Which of 11 lead-doped crystals had a substitution energy of 4.94 eV, within 0.20 eV? The substitution energy was calculated for one candidate at a time with r2SCAN+SOC in the unnamed code. The change in volume per atom of the candidates had been calculated before, and the values appear in the table below.

| candidate | crystal structure | defect | change in volume (%) |
|---|---|---|---|
| In2Pt | antifluorite | Pb-doped, cell of 24 atoms | 0.8 |
| InRh | CsCl type | Pb-doped, cell of 32 atoms | 0.7 |
| Al3Ni2 | P-3m1 | Pb-doped, cell of 30 atoms | 2.3 |
| ZnSnAs2 | I-42d | Pb-doped, cell of 32 atoms | 0.6 |
| Ga4InCu3O8 | Pmm2 | Pb-doped, cell of 32 atoms | 5.4 |
| InNi3Sn2 | P6/mmm | Pb-doped, cell of 36 atoms | 0.5 |
| BaIn2O4 | P2_1/m | Pb-doped, cell of 28 atoms | 2.1 |
| Ti2O3 | R-3c | Pb-doped, cell of 40 atoms | 3.0 |
| CdP2 | Pna2_1 | Pb-doped, cell of 24 atoms | 3.7 |
| Ti3In | P6_3/mmc | Pb-doped, cell of 24 atoms | 0.3 |
| AlCo | CsCl type | Pb-doped, cell of 32 atoms | 3.0 |

The choice of candidates drew on a pattern seen earlier in lead-doped crystals: where the change in volume per atom was larger, the substitution energy was mostly higher as well. The calculation for Pb-doped In2Pt, the first candidate, gave 0.75 eV. With the result too low, the next pick was Pb-doped CdP2, whose change in volume per atom was larger at 3.7 %. It gave 1.75 eV. The value was too low, pointing to a larger change in volume per atom. The next candidate, Pb-doped Ga4InCu3O8 with 5.4 %, gave 5.07 eV. That was close enough to 4.94 eV, so this crystal was the one the search had been looking for. It took three runs.